Which of 11 films with (10-10) faces has a surface energy of 2.539 J/m², within 0.080 J/m²? The surface energy is calculated with PBE in the unnamed code, one candidate at a time. From earlier calculations, the candidates have the following mean nearest-neighbour distances.

```
candidate          crystal structure    film  mean nearest-neighbour distance (Å)
Ga5InAs3P3(10-10)               P31m  18.1 Å                                 2.42
AlAs(10-10)                 wurtzite  13.9 Å                                 2.45
Ti2O(10-10)                CdI2 type   7.7 Å                                 2.06
CoPdO2(10-10)                   R-3m   6.6 Å                                 1.88
AlNi(10-10)                     R-3m   3.9 Å                                 2.40
MgTe(10-10)                NiAs type  11.0 Å                                 2.94
GaAs(10-10)                 wurtzite  17.5 Å                                 2.46
Zr3VRu3Si2(10-10)              P-62m  11.5 Å                                 2.59
NbN(10-10)                 NiAs type  10.3 Å                                 2.17
MoP(10-10)                 NiAs type  14.0 Å                                 2.41
Sc2VN3(10-10)                  P-3m1  13.3 Å                                 2.08
```

For films with (10-10) faces, earlier results link a larger mean nearest-neighbour distance mostly to a lower surface energy. The next candidate is picked accordingly.

The first candidate is MgTe(10-10), with a surface energy of 0.402 J/m². Too low. Next is NbN(10-10), whose mean nearest-neighbour distance is smaller (2.17 Å). Result: 2.227 J/m². By a straight line through the last two results, the target lies at a mean nearest-neighbour distance of about 2.04 Å, so Ti2O(10-10) (2.06 Å) is next: 2.594 J/m². This is the crystal sought. The search took three runs.